For Cu2Au (CdI2 type), the task is to find the strain along [0001] under uniaxial stress at which the density equals 13.69 g/cm³ to within 0.01 g/cm³. The runs below are EAM calculations done in LAMMPS. Calculations are available at -3, -2, -1 and 0 % and at no other settings.

As a starting point, we take 0 %. The result is 13.62 g/cm³. At this point the value is too low. It is known that stretching a crystal usually lowers its density, so the search moves to -2 %. The result there is 13.69 g/cm³. This is within the tolerance, so the search ends after two runs.